Finding, among crystals of space group I-4m2, a crystal that meets a required minimum direct gap

The question here is which of 14 crystals of space group I-4m2 has a minimum direct gap of 1.9 eV, within 0.2 eV. The minimum direct gap is calculated with HSEsol in VASP 6.6.1, for one candidate at a time. The crystal structures used here had been relaxed beforehand with PBE. The mean atomic mass is already known for every candidate and is listed in the table below.

```
candidate  mean atomic mass (u)
Y2GaInN4                   52.3
Al3SbAs2                   58.8
CO2                        14.7
HfTiO4                     48.4
Si2Ge3Sn                   65.5
ZrGeO4                     38.0
GeO2                       34.9
ZnCd2S3                    64.4
HfGeO4                     52.5
AlGa4P5                    46.1
GaIn2N3                    56.9
HfTiSi2O8                  34.2
Li2TiPbO4                  41.6
TiSi2C3                    23.3
```

Earlier results for crystals of space group I-4m2 show that those with a higher mean atomic mass mostly have a smaller minimum direct gap. This guides the choice among the candidates.

A first calculation, for CO2, gives 10.2 eV. Being too high, this points towards a higher mean atomic mass. The candidate Si2Ge3Sn, with a mean atomic mass of 65.5 u, gives 0.7 eV. A straight line through the last two results puts the target at a mean atomic mass of about 59.1 u. Of the candidates left, Al3SbAs2 comes nearest, with 58.8 u, and it gives 1.8 eV. This is the crystal that was sought, and the search ends here.